Which of 12 crystals that contain strontium has a formation energy of -2.1024 eV/atom, within 0.1000 eV/atom? Each candidate is calculated in turn. The calculations use SevenNet-l3i5 in SevenNet 0.13.0. The table below gives the known mean atomic mass of each candidate.

| candidate | structure | mean atomic mass (u) |
|---|---|---|
| Sr3CaAl6O13 | R3m | 29 |
| Ba5SrGaBiO2 | Pmm2 | 108 |
| Sr3HfTiO7 | I4mm | 50 |
| Sr2ZnReO6 | Fm-3m | 52 |
| Sr2Li2AlSn | P6_3mc | 56 |
| SrCuBiSe3 | Cmcm | 100 |
| BaSr3Cl4F4 | I4mm | 51 |
| BaSr3Sn4O12 | Im-3m | 53 |
| SrCO3 | Pnma | 30 |
| BaSrCuP2 | Cmc2_1 | 70 |
| Sr2SiGeO6 | Pmma | 37 |
| RbSrFe4As4 | C2/m | 70 |

Among crystals that contain strontium, a higher mean atomic mass mostly goes with a higher formation energy. Earlier results show this. The choice of candidate follows from it. The first candidate is Sr2SiGeO6. Its formation energy comes out at -2.4374 eV/atom. That is too low. The next candidate has a higher mean atomic mass. It is Sr3HfTiO7, with a mean atomic mass of 50 u. It gives -3.1683 eV/atom. Against the rule of thumb, Sr3HfTiO7 moved the value away from the target. The mean atomic mass does not settle everything. The search carries on. Since the value is too low, BaSrCuP2 is tried next for its higher mean atomic mass of 70 u. It gives -0.8018 eV/atom. A straight line through the last two results puts the target at a mean atomic mass of about 59 u. Of the remaining candidates, Sr2Li2AlSn comes nearest, at 56 u. It gives -0.3053 eV/atom. The value for Sr2Li2AlSn lies further off than before. Other things besides the mean atomic mass matter. The search proceeds. To bring the value down, the next crystal needed a lower mean atomic mass. I took BaSr3Cl4F4, with 51 u, and the result was -3.2872 eV/atom. The last two results define a straight line. It reaches the target at a mean atomic mass of roughly 53 u. BaSr3Sn4O12, at 53 u, is the nearest remaining crystal. It yields -2.1752 eV/atom. This crystal is the one sought. The search ends.